I looked for the pressure that brings the volume per atom of InAgSi2O6 (I-42m) to 9.04 Å³, within 0.02 Å³, using r2SCAN in VASP and trying one setting after another. I should add that I can only run the calculations at 0, 4, 8 and 12 GPa and at nothing in between.

At 12 GPa, the first calculation came out at 8.78 Å³.

The value so far was too low, and since pressure lowers the volume per atom, the next setting had to lie on the side that corrects this. I chose 4 GPa, which gave 9.03 Å³.

Since this lies within the tolerance, the search was complete after two runs.